# Selection of a crystal by mean nearest-neighbour distance from crystals of space group I4/mmm

The search concerns 13 crystals of space group I4/mmm, of which one with a mean nearest-neighbour distance of 2.54 Å (within 0.03 Å) is wanted. Each mean nearest-neighbour distance is calculated separately with PET-OMat-S in UPET. The mean atomic mass of each candidate is already known and is listed below.

| candidate | mean atomic mass (u) |
|---|---|
| Ti2Nb2CN3 | 41.95 |
| LaFe2Ge2 | 79.17 |
| Cd3Se2S | 87.87 |
| Ta8Co | 167.39 |
| Ba2ZrO4 | 61.41 |
| K2MnF4 | 29.88 |
| Hf2Cr3N5 | 58.30 |
| VRh2Sn | 93.87 |
| Ta4AlCo8Ag3 | 96.62 |
| BaAl4 | 49.05 |
| LaRu2As2 | 98.18 |
| GdHf2Ge2 | 131.90 |
| Sr2Fe2S2OF2 | 45.01 |

It is known from earlier results for crystals of space group I4/mmm that the mean nearest-neighbour distance is mostly larger when the mean atomic mass is higher. The search is directed accordingly.

1. For VRh2Sn, taken first, the mean nearest-neighbour distance is found to be 2.76 Å.
2. This is too high, so a crystal with a lower mean atomic mass is taken next: Hf2Cr3N5, with 58.30 u. It gives 2.06 Å.
3. A mean atomic mass of about 82.69 u is estimated for the target by a straight line through the last two points. LaFe2Ge2, with 79.17 u, comes nearest and yields 2.54 Å.

The crystal sought is thus found after three runs.